**A search among crystals that contain hafnium for a chosen band gap**

In this section, 11 crystals that contain hafnium were searched for one with a band gap of 0.73 eV to within 0.03 eV. The runs were made one after another with rev-vdW-DF2 in CP2K. Relaxation of the crystal structures had been carried out earlier, with PBE+D3(BJ).

The values of the mean atomic mass, known in advance for each candidate, are collected below.

```
candidate,mean atomic mass (u)
Hf3TiS8 (P2/m),69.98
ZrHfS4 (P-3m1),66.33
HfTeS (P2_1/m),112.72
Hf4Te3SeS4 (Cm),108.66
ZrHf2TaSe8 (C2/m),105.08
Hf4Se3S5 (P3m1),92.60
HfSn3SeS7 (P3m1),69.83
ZrHf2Se5S (P3m1),97.24
HfS2 (CdI2 type),80.87
ZrHfSeS3 (Pm),74.14
HfTaSn2S8 (P2/m),71.11
```

In choosing among the candidates, use was made of earlier results for crystals that contain hafnium: those with a higher mean atomic mass had mostly shown a smaller band gap.

Starting with ZrHfSeS3, the calculation gave 0.56 eV. The result fell short of the target, and a candidate with a lower mean atomic mass was chosen, ZrHfS4 at 66.33 u. This gave 0.75 eV. It was thus the crystal that had been looked for, with a result matching the target of 0.73 eV.